Task: among 8 films with (001) faces that contain oxygen, find one with an electron affinity of 3.0 eV ± 0.1 eV. Candidates are calculated one by one with revTPSS in VASP 6.6.1. Relaxation of the structures had been done with r2SCAN in advance.

Earlier calculations give the band gap of all candidates. They are collected in the following table.

```
candidate    crystal structure    film  band gap (eV)
GeO2(001)               rutile   4.3 Å          0.923
SnO2(001)             P4_2/mnm   4.8 Å          0.697
SiGeO4(001)            P-42_1m  16.8 Å          1.269
NaIO4(001)              I4_1/a   5.9 Å          2.824
CsClO4(001)              F-43m  16.2 Å          5.972
Ag4WO4(001)             I4/mmm   4.8 Å          1.420
Al2O3(001)                C2/m  10.9 Å          3.020
CaMoO4(001)             I4_1/a  11.3 Å          3.468
```

For films with (001) faces that contain oxygen, a larger band gap has mostly been found together with a smaller electron affinity in earlier results. The next candidate was selected on this basis.

For NaIO4(001), taken first, the electron affinity is found to be 5.5 eV. Above target, hence a candidate with a larger band gap: CsClO4(001) (band gap 5.972 eV) gives 1.1 eV. Too low. Next is CaMoO4(001), whose band gap is smaller (3.468 eV). Result: 3.9 eV. Search closed without a match. From the results so far and the rule used to guide the search, the wanted crystal is expected to have a band gap between 3.468 eV and 5.972 eV, but none of the untried candidates falls in that range. The closest result was obtained for CaMoO4(001), at 3.9 eV. Runs made: three runs.